The aim is to find the strain along [001] under uniaxial stress at which Ba2InSbSe5 (Cmc2_1) has a volume per atom of 29.315 Å³, to within 0.010 Å³. I use PBEsol in Quantum ESPRESSO 7.5. I can run calculations only at the following settings: 0, +0.75, +1.5 and +2.25 %.

The first run, at 0 %, gives 29.235 Å³. My current result is too low, and stretching a crystal usually gives it more volume. I therefore chose +1.5 % and obtained 29.379 Å³. A straight line through the last two runs reaches the target at about +0.83 %. The nearest available setting is +0.75 %, which gives 29.308 Å³. +0.75 % gives 29.308 Å³, which is close enough to 29.315 Å³. That completes the search in three runs.